## Picking a crystal from crystals that contain tungsten to match a set shear modulus

Here I look among 13 crystals that contain tungsten for one with a shear modulus of 98 GPa within 6 GPa, calculating each candidate in turn with PET-OMat-S in UPET. For each candidate I already know the formation energy from earlier calculations:

| candidate | structure | formation energy (eV/atom) |
|---|---|---|
| VWN2 | C2/c | -0.7049 |
| TiCo4W | F-43m | -0.1260 |
| ReW3 | P4/mmm | 0.0418 |
| NbW2Si6 | C2/m | -0.3727 |
| TaAgW2 | Cmm2 | 0.2178 |
| Ta2WMoSi8 | Cmm2 | -0.3966 |
| ZrWSn2Se4S4 | C2/m | -0.6152 |
| Co5IrWMo | Amm2 | -0.1262 |
| TiAl10W | P312 | -0.1775 |
| TaW2N3 | R32 | -0.5658 |
| Co3Ni3W2 | Pmmm | 0.0060 |
| Ta2WN3 | P-6m2 | -0.8615 |
| TaWMoC2 | R3m | -0.1589 |

I choose using a trend from earlier results for crystals that contain tungsten: where the formation energy is higher, the shear modulus is mostly lower.

For TaWMoC2, my first candidate, I obtain 120 GPa.

To bring the value down I need a higher formation energy, so I calculate Co3Ni3W2 (0.0060 eV/atom) and find 101 GPa.

That matches the target of 98 GPa within the tolerance, so I stop here.